# Which share of O replaced by N gives YAlO3 (R32) the wanted gap between filled and empty levels

For YAlO3 (R32), the share of O replaced by N giving a gap between filled and empty levels of 1.475 eV within 0.020 eV is sought by calculation (r2SCAN, the unnamed code). The calculations can be done at 0, 2.38, 4.17 and 16.67 % and at no other settings.

Initial setting 0 %. Result: 4.844 eV. The starting setting was the end of the available range, and its value was too high. The search can move in one direction only. Next: 2.38 %, giving 1.483 eV. That meets the target 1.475 eV within tolerance. Search stopped after two runs.